The aim was to find the share of S replaced by Se at which the density of LiS (P6_3/mmc) reached 3.81 g/cm³, within 0.09 g/cm³. Each run was a PBEsol calculation in VASP. No runs were possible at settings other than 0, 25, 50, 75 and 100 %.

The starting point was 25 %, where the value came out as 2.55 g/cm³. The result lay below the target, and a second point was needed to find the direction. At 0 % the value was 2.05 g/cm³. The step had been in the wrong direction. A run at 50 %, on the opposite side, gave 3.00 g/cm³. A linear estimate from the last two runs put the target at about 93 %, so the next run was at 100 %, the closest setting available. It gave 3.80 g/cm³. Since this lay within the tolerance, the search was complete.